# Finding the biaxial strain in its plane at which MoS2 (single layer) reaches a target mean nearest-neighbour distance

The aim is the biaxial strain in its plane at which MoS2 (single layer) has a mean nearest-neighbour distance of 2.430 Å, to within 0.002 Å. Calculations use PET-MAD-S 1.6 in UPET. The choice is limited to -2.4, -1.2, 0, +1.2 and +2.4 %, since calculations are possible at these settings and at no others.

A first run at 0 % yields 2.409 Å. It is known that stretching a crystal usually moves its atoms apart. Because the current value is too low, the next run used +2.4 % and obtained 2.430 Å. This is within the tolerance. The search is complete after two runs.